At which biaxial strain in the (001) plane does the band gap of TiSi2O6 (C2) reach 4.22 eV, within 0.01 eV? This question is answered by calculations with PBE in VASP. Only the settings -3, -2, -1 and 0 % can be used in the calculations.

The run at 0 % serves as a starting point and gives 4.12 eV. An extreme setting was tried first. Its result falls short of the target, which leaves settings on one side only. Next: −1 %, with 4.15 eV. The last two runs suggest, by a linear estimate, a setting of about −3.3 %. The closest one available is −3 %, and it yields 4.22 eV. With this value the target of 4.22 eV is met within the tolerance, and the search is finished.